### Selecting from crystals of space group R-3m that contain oxygen on the basis of volume per atom

Which of 11 crystals of space group R-3m that contain oxygen has a volume per atom of 18.62 Å³, within 0.60 Å³? To answer this, the volume per atom is calculated candidate by candidate at the AM05 level using VASP. Each candidate is listed below together with its mean atomic mass, which is known beforehand.

| candidate | mean atomic mass (u) |
|---|---|
| CoPdO2 | 49 |
| KLaO2 | 53 |
| PdRuO2 | 60 |
| NaInO2 | 42 |
| PdIrO2 | 83 |
| BaHgO2 | 92 |
| BaCaO2 | 52 |
| AlCuO2 | 31 |
| NiO | 37 |
| Ti2CO | 31 |
| Zn2GaIn3O8 | 48 |

In the case of crystals of space group R-3m that contain oxygen, earlier work shows that a higher mean atomic mass is largely associated with a larger volume per atom, and the search is steered accordingly. We begin with AlCuO2, for which the volume per atom is 9.95 Å³. The result is below the target, so KLaO2, with a higher mean atomic mass of 53 u, is calculated next and gives 18.43 Å³. As this matches the target within the tolerance, the crystal sought has been found and the search terminates.